## Searching crystals of three elements for a wanted formation energy

Our question: which of 12 crystals of three elements has a formation energy of −0.8519 eV/atom, within 0.0500 eV/atom? We calculate the formation energy for one candidate at a time, with MACE-MPA-0 in MACE. We already know the mean nearest-neighbour distance of every candidate from earlier calculations. Here they are.

| candidate | structure | mean nearest-neighbour distance (Å) |
|---|---|---|
| Ni3Pd2Pt3 | Pmmm | 2.6547 |
| TaMo7N8 | P3m1 | 2.1755 |
| FePtB | Fmmm | 2.2670 |
| Ni2CuSn | Cmcm | 2.5528 |
| NbWGe4 | C2/m | 2.7484 |
| Al2CdBi2 | Cmmm | 2.9188 |
| SrPbP | P-6m2 | 3.0471 |
| Ta3WN4 | Imm2 | 2.1927 |
| FePtB | Ima2 | 2.1715 |
| ScAlN2 | I4_1/amd | 2.0437 |
| InNi2Au | F-43m | 2.6972 |
| BaMnS3 | P6_3/mmc | 2.5498 |

We can use a trend seen in crystals of three elements. Those with a larger mean nearest-neighbour distance mostly have a higher formation energy.

1. We start with SrPbP. The result is −0.4170 eV/atom.
2. Above the target, so the next candidate should have a smaller mean nearest-neighbour distance. NbWGe4, at 2.7484 Å, gives −0.1265 eV/atom.
3. Against expectation, NbWGe4 moved us away from the target. The mean nearest-neighbour distance does not settle everything. We continue the search. Since the value exceeds the target, the next candidate should have a smaller mean nearest-neighbour distance. This is Ta3WN4, at 2.1927 Å, which yields −0.8655 eV/atom.

We have found the crystal we were looking for. The search is over.